There are 11 crystals of space group R-3m to choose from. The aim is a volume per atom of 13.4 Å³, within 0.4 Å³. Candidates are calculated one after the other with PBE+U in VASP. The following table gives one known value per candidate, the mean atomic mass.

```
candidate,mean atomic mass (u)
MgMn3CoO8,29
Cs2SrMn2F8,47
VTl3F6,78
EuOs12C6,132
K2CrPd3O6,45
Mg2FeNi3O8,29
Nb4Fe3O12F2,37
Mn5SbO8,37
Li2Cr3SbO8,30
GdEr4Al15,62
Tl5CoF8,88
```

Within crystals of space group R-3m, crystals with a higher mean atomic mass mostly show a larger volume per atom. This comes from earlier results. It guides which candidate we try.

The search begins with K2CrPd3O6, which gives 16.7 Å³. This result is too high. A crystal with a lower mean atomic mass is tried next. That is Mg2FeNi3O8, with a mean atomic mass of 29 u. It gives 10.6 Å³. The result is too low. The search moves to a higher mean atomic mass. The next candidate is Nb4Fe3O12F2, at 37 u. It yields 13.4 Å³. This crystal meets the target within the tolerance. No further candidates are needed.